The task: find one of 11 crystals that contain platinum whose volume per atom is 12.3 Å³, within 0.2 Å³. We calculate candidates one by one with PBEsol in VASP 6.6.1. We already know the mean atomic mass for each candidate:

<table>
<tr><th>candidate</th><th>structure</th><th>mean atomic mass (u)</th></tr>
<tr><td>MnFeNi5Pt</td><td>P4/mmm</td><td>74.92</td></tr>
<tr><td>Ag2Au2Pt</td><td>P2/c</td><td>160.95</td></tr>
<tr><td>La2Pt2O7</td><td>Fd-3m</td><td>70.91</td></tr>
<tr><td>Cs2Pd2PtS4</td><td>Fmmm</td><td>89.11</td></tr>
<tr><td>AgAuPt2</td><td>C2/m</td><td>173.75</td></tr>
<tr><td>ScNbPt2</td><td>Amm2</td><td>132.01</td></tr>
<tr><td>FePtSi2</td><td>P2_1</td><td>76.77</td></tr>
<tr><td>Pt4SiGe</td><td>P-6m2</td><td>146.84</td></tr>
<tr><td>PtW2Si3</td><td>Cm</td><td>107.84</td></tr>
<tr><td>NiPd3Pt2SiGe2</td><td>Pm</td><td>104.61</td></tr>
<tr><td>Al4Ni3Pt</td><td>P4/mmm</td><td>59.89</td></tr>
</table>

Among crystals that contain platinum, a higher mean atomic mass mostly goes with a larger volume per atom, as earlier results show. This guides our next pick.

1. We start with AgAuPt2. The result is 15.8 Å³.
2. This is too high. So we pick a crystal with a lower mean atomic mass: Pt4SiGe, with 146.84 u. It gives 14.9 Å³.
3. We draw a straight line through the last two points. It predicts the target near a mean atomic mass of 69.10 u. The closest remaining candidate is La2Pt2O7 (70.91 u). Its result is 13.1 Å³.
4. Too high. Al4Ni3Pt has a lower mean atomic mass, 59.89 u. Its result is 12.4 Å³.

This crystal fits the target of 12.3 Å³. We end the search here.